Among 9 crystals that contain tellurium, the aim was to find one whose formation energy is -0.16 eV/atom, give or take 0.02 eV/atom. Each candidate was calculated in turn with r2SCAN, using VASP 6.6.1. The table below lists each candidate together with its mean atomic mass, known beforehand.

<table>
<tr><th>candidate</th><th>structure</th><th>mean atomic mass (u)</th></tr>
<tr><td>ZnHg5Te6</td><td>I222</td><td>153</td></tr>
<tr><td>Zn2Pb3Te4Se</td><td>C2/m</td><td>134</td></tr>
<tr><td>GaInHgTe4</td><td>I-4</td><td>128</td></tr>
<tr><td>Be4TeS7</td><td>F-43m</td><td>32</td></tr>
<tr><td>ZnSnTeSe</td><td>P4/mmm</td><td>98</td></tr>
<tr><td>MgPb2TeO6</td><td>Fm-3m</td><td>66</td></tr>
<tr><td>Mg3Zn3Te5S</td><td>P3m1</td><td>78</td></tr>
<tr><td>ZnCd2Te2Se</td><td>Imm2</td><td>104</td></tr>
<tr><td>MnCd3Te4</td><td>Pmm2</td><td>113</td></tr>
</table>

For crystals that contain tellurium, previous results suggest that where the mean atomic mass is higher, the formation energy is mostly higher too. I let that guide the search.

First up was Mg3Zn3Te5S, at -0.87 eV/atom.

Since the result is below the target, I picked Zn2Pb3Te4Se, whose mean atomic mass is higher, at 134 u. It came out at -0.43 eV/atom.

Being below the target, this pointed towards a higher mean atomic mass, so I took ZnHg5Te6 next, with a mean atomic mass of 153 u, and got -0.17 eV/atom.

So this is the crystal in question, and the search ended after three runs.